Target: an ionisation energy of 4.345 eV, give or take 0.080 eV. Candidates: 10 films that contain tin. Method: PBEsol in VASP, one crystal per run. Known mean nearest-neighbour distances of the candidates, from earlier calculations:

| candidate | crystal structure | film | mean nearest-neighbour distance (Å) |
|---|---|---|---|
| SnPb2TeSe2(010) | Imm2 | 12.4 Å | 2.887 |
| HfSnO4(100) | Cmmm | 6.8 Å | 2.000 |
| HfSnS4(100) | P2_1 | 12.4 Å | 2.446 |
| Cd2SnTeSe2(11-20) | P-3m1 | 4.2 Å | 2.650 |
| Mg2SnO4(010) | Pbam | 4.9 Å | 1.915 |
| ZnSnSb2(11-20) | R3m | 4.4 Å | 2.657 |
| SnSe2(110) | I-42d | 10.2 Å | 2.492 |
| GeSnSb2Te5(010) | Cm | 12.2 Å | 2.829 |
| Hf2Sn3O10(001) | – | 8 Å, Hf at the surface | 1.991 |
| Ca2SnO4(010) | Pbam | 14.5 Å | 2.137 |

Earlier results for films that contain tin show that those with a larger mean nearest-neighbour distance mostly have a lower ionisation energy. That guides the choice here. Starting with Mg2SnO4(010), we get an ionisation energy of 6.225 eV. Since that is too high, we pick a crystal with a larger mean nearest-neighbour distance, namely Cd2SnTeSe2(11-20) at 2.650 Å. It gives 5.347 eV. Too high. So next a crystal with a larger mean nearest-neighbour distance: SnPb2TeSe2(010), whose mean nearest-neighbour distance is 2.887 Å. It gives 4.300 eV. This crystal meets the condition, and the search ends here.